In this example, runs with GLLB-SC in GPAW are made at different settings of biaxial strain in the (0001) plane until the minimum direct gap of MgZnO2 (R3m) lies within 0.01 eV of 3.83 eV. All calculations used structures previously relaxed with PBEsol. Runs can be carried out at -2, -1, 0, +1 and +2 %, and at no other setting.

We begin at 0 %, which yields 3.86 eV.

With the value above the target and no trend yet known, the next run is at -1 %. It yields 3.88 eV.

The result moved in the wrong direction. A run at +1 %, on the other side, gives 3.83 eV.

This agrees with the target of 3.83 eV to within the tolerance, which ends the search after three runs.